Using PBEsol in VASP, we look for the share of Ti replaced by Si that brings the maximum zone-centre vibration frequency of TiO2 (P4_2/mnm) to 889 cm⁻¹, within 8 cm⁻¹. Runs are available at 0, 25, 50, 75 and 100 % and at no other setting, so the answer must be one of these.

Our first setting is 50 %. It gives 874 cm⁻¹. Too low. With only one run we lack a direction, so we calculate at 25 % and find 825 cm⁻¹. That moves us away from the target. We turn round and run at 75 %, which gives 914 cm⁻¹. We find no setting within the tolerance. The results for 50 % and 75 % enclose the target, 889 cm⁻¹, and 50 % lies closest at 874 cm⁻¹. Drawing a straight line between the two, we estimate the target at about 59 %.